Finding the biaxial strain in the (001) plane that gives PbTiO3 (I4/m) a chosen minimum direct gap

Using PBE in CP2K 2026.2, we look for the biaxial strain in the (001) plane that brings the minimum direct gap of PbTiO3 (I4/m) to 2.43 eV, within 0.01 eV. We can run calculations at 0, +0.75, +1.5 and +2.25 % and at no other settings.

A first calculation at 0 % yields 2.35 eV.

The first setting tried sits at the edge of the range, and the result was too low. Only settings on one side are left to try. +1.5 % comes next and yields 2.43 eV.

The result lies within the tolerance, which ends the search after two runs.